**Screening films with (11-20) faces by ionisation energy**

Which of 14 films with (11-20) faces has an ionisation energy of 6.43 eV, within 0.06 eV? We answer this by calculating the ionisation energy with HSE06 in VASP 6.6.1, one candidate after the other. Before these calculations, the structures had been relaxed with PBEsol.

We start from the band gap of the candidates, taken from earlier calculations and collected in the table below.

```
candidate          crystal structure    film  band gap (eV)
ZnTe(11-20)                   P6_422   7.8 Å          1.336
KSn2AsBr2(11-20)               P-6m2   8.3 Å          0.943
GeSnTeSe(11-20)                  R3m   8.3 Å          0.992
B2PN(11-20)                      R3m   7.2 Å          1.048
GaBP2(11-20)                    P3m1   5.2 Å          0.655
Ga4InP5(11-20)                   R3m   3.9 Å          2.530
Al4AsP3(11-20)                   R3m   9.8 Å          1.557
In2SbAs(11-20)                   R3m   4.4 Å          1.941
CuH(11-20)                  wurtzite   8.5 Å          1.761
AlIn2Sb2As(11-20)               P3m1   8.9 Å          1.422
ZnSnN2(11-20)                   P3m1   6.8 Å          0.781
Zn2TeSe(11-20)                  P3m1   4.1 Å          3.655
Zn2CdSe2S(11-20)                P3m1  10.1 Å          2.789
AlGaInP3(11-20)                 P3m1   5.9 Å          1.192
```

Earlier results for films with (11-20) faces show that those with a larger band gap mostly have a higher ionisation energy. This guides which candidate to try next.

We start with KSn2AsBr2(11-20), which gives 4.26 eV. The result is below the target. We move to a crystal with a larger band gap, Zn2CdSe2S(11-20) at 2.789 eV, and obtain 6.40 eV. Its result is within the tolerance, so the search stops here with this crystal as the answer.